I sought the strain along [1-100] under uniaxial stress at which the volume per atom of Al2PN (R3m) comes to 15.006 Å³ with a tolerance of 0.010 Å³, running PBEsol calculations in VASP 6.6.1 at several settings. Calculations are available only at the following settings: -1, 0, +1 and +2 %.

I started the search at 0 %, where the value comes out as 14.941 Å³. The search has so far produced a value that is too low. As stretching a crystal usually gives it more volume, the setting to try next is +1 %. Its result is 15.006 Å³. The result falls within the tolerance, and two runs were enough to reach it.